## Screening films that contain yttrium for a target ionisation energy

Out of 14 films that contain yttrium, I want one whose ionisation energy comes to 5.5 eV within 0.1 eV. The calculations use HSE06@PBE in GPAW, and I do them for one candidate at a time. The geometries come from an earlier relaxation with PBEsol. The candidates and their band gaps, taken from earlier calculations, are listed below.

\begin{tabular}{lrrr}
\hline
candidate & crystal structure & film & band gap (eV) \\
\hline
YNbSN2(11-20) & P-6m2 & 3.6 Å & 2.54 \\
LaYO3(11-20) & P-3m1 & 3.8 Å & 4.26 \\
YAgTe2(100) & P-42\_1m & 13.8 Å & 1.61 \\
Ba2YNbO6(110) & Fm-3m & 11.9 Å & 3.96 \\
Y2O3(0001) & R-3c & 7.5 Å & 4.28 \\
YTlBr4(010) & Cmmm & 5.2 Å & 4.39 \\
LuYO3(11-20) & P3m1 & 7.2 Å & 4.34 \\
Y2TeO6(10-11) & R-3 & 9.8 Å & 4.73 \\
KYF4(11-20) & R-3m & 5.9 Å & 8.37 \\
YAlO3(11-20) & P3m1 & 9.9 Å & 5.01 \\
Y2HfSiO7(010) & Cm & 4.6 Å & 4.72 \\
LiYO2(010) & P2\_1/c & 6.1 Å & 4.31 \\
YGa2InN4(010) & – & 12 Å, Y at the surface & 1.66 \\
YAl2N3(110) & Cmc2\_1 & 10.0 Å & 3.07 \\
\hline
\end{tabular}

Earlier results for films that contain yttrium show that those with a larger band gap mostly have a higher ionisation energy. I used this to guide the choice.

The first candidate is YGa2InN4(010), with an ionisation energy of 3.8 eV.

The value lies below the target, which points to a larger band gap. The next candidate is LaYO3(11-20), with 4.26 eV, and it yields 5.5 eV.

That is within tolerance of the target, so this is the crystal the search was for.